**Searching crystals with the rock-salt structure for a chosen band gap**

Out of 8 crystals with the rock-salt structure, one with a band gap of 3.483 eV is sought, within 0.200 eV. Each candidate is calculated in turn with MS2 in VASP. Relaxation of the structures was done earlier, using PBEsol.

The table below gives the mean atomic mass of each candidate, known in advance.

```
candidate  mean atomic mass (u)
MgS                        28.2
NbN                        53.5
NaCl                       29.2
NaBr                       51.4
ZrC                        51.6
NaF                        21.0
ZrN                        52.6
TiC                        29.9
```

The search relies on a trend seen in earlier results for crystals with the rock-salt structure. Those with a higher mean atomic mass mostly have a smaller band gap. The first candidate is TiC. Its band gap comes out as 0.000 eV. Since the value is too low, NaF is chosen next for its lower mean atomic mass, 21.0 u. It gives 6.580 eV. A straight line through the last two results reaches the target at a mean atomic mass near 25.2 u. Next is MgS, closest at 28.2 u, which gives 3.362 eV. That matches the target of 3.483 eV, so this is the crystal sought. The search stops here.